At which biaxial strain in the (100) plane does the band gap of In2SiGeO7 (Cm) reach 4.04 eV, within 0.01 eV? Calculations with HSE06@PBE in GPAW answer this. The crystal structures were relaxed beforehand with PBE. Settings other than -1.5, -0.75, 0, +0.75 and +1.5 % are not available.

A first run at 0 % yields 3.96 eV. The value is too low. With only one run, the direction is unknown, so +1.5 % is tried next and gives 3.82 eV. A straight line through the last two runs reaches the target at about −0.86 %. The nearest available setting, −0.75 %, gives 4.01 eV. The last step fell short in the right direction, so −1.5 %, further on, comes next: 4.04 eV. This meets the target within the tolerance, and no further runs are needed.